Goal: a band gap of 0.961 eV for Bi2Te2Se (single layer), within 0.005 eV, by adjusting the strain along the line at right angles to a shortest lattice vector under uniaxial stress. Calculations: PBE, CP2K 2026.2. I have -2, 0, +1 and +2 % to choose from when setting up runs, and nothing in between.

I began with 0 % and got 0.997 eV.

That is too high, and one run does not show which way to go, so I tried −2 %. It gives 1.020 eV.

From a linear estimate over the last two runs, the target should be near +3.1 %. The nearest setting I can use is +2 %: 0.916 eV.

The target lies between the results at 0 % and +2 %, so I tried +1 %, in between. It gives 0.963 eV.

The target of 0.961 eV is met within the tolerance, and the search stops.

Interpolated between runs, 0.961 eV falls at roughly +1.04 %.